Using HSE06@PBE in GPAW, we search for the biaxial strain in the (001) plane at which the band gap of NbNO (I4_1md) equals 2.289 eV within 0.010 eV. All calculations start from structures relaxed beforehand with PBEsol. The settings you can choose from are -1.5, 0, +1.5 and +3 %, and nothing in between can be run.

The first run, at -1.5 %, gives 2.507 eV. Our first run sat at the end of the range of settings, and its value came out too high. Only settings on one side remain, so we try +1.5 % next, which gives 2.350 eV. Drawing a straight line through the last two results, we expect the target at about +2.7 %. We run at the closest available setting, +3 %, and get 2.290 eV. This lies within the tolerance of the target, so no further runs are needed.